For Na2NbNO6 (R32), the pressure giving a lattice parameter c of 16.10 Å, with a tolerance of 0.09 Å, was searched for. The calculations were carried out at the SevenNet-l3i5 level using SevenNet 0.13.0. No runs can be carried out except at 0, 2.5, 5, 7.5 and 10 GPa.

At 10 GPa, a value of 14.35 Å was obtained in the first run.

So far the result is too low. It is known that pressure usually shortens the lattice parameters. Accordingly, 5 GPa is chosen as the next setting, and 14.95 Å is obtained.

As the last step fell short in the correct direction, the next run was performed at 0 GPa. It gave 16.08 Å.

The target of 16.10 Å is thus met within the tolerance, and the search is ended after three runs.